In this exercise we look for the biaxial strain in the (10-10) plane at which AlInO3 (P6_3/mmc) has a minimum direct gap of 2.154 eV, within 0.010 eV. The calculations are done with LDA in CP2K 2026.2. The crystal structures used here had been relaxed beforehand with another method, PBE. We are restricted to the settings -1, 0, +1 and +2 %, and no other runs can be performed.

We begin at 0 % and obtain 2.321 eV. This is too high, and a single run does not tell us which way to go, so we make a second run at +1 %. It gives 2.237 eV.

From a linear estimate through the last two runs, the target should lie near +2.0 %. The closest setting on offer is +2 %, which gives 2.151 eV. The result is within the tolerance of the target, so we stop here, having made three runs.